The target is a volume per atom of 15.32 Å³ for TaNbP2 (P-6m2), within 0.05 Å³. The setting to vary is the pressure. Each run uses r2SCAN in GPAW 26.7.0. We can run the calculation at 0, 4, 8 and 16 GPa, and at no other setting.

At 0 GPa, the first run yields 15.93 Å³.

The value so far is too high. We know that pressure lowers the volume per atom. The next setting is therefore 8 GPa. It gives 15.34 Å³.

This is within tolerance. The answer is 8 GPa, where the value is 15.34 Å³. The search used two runs.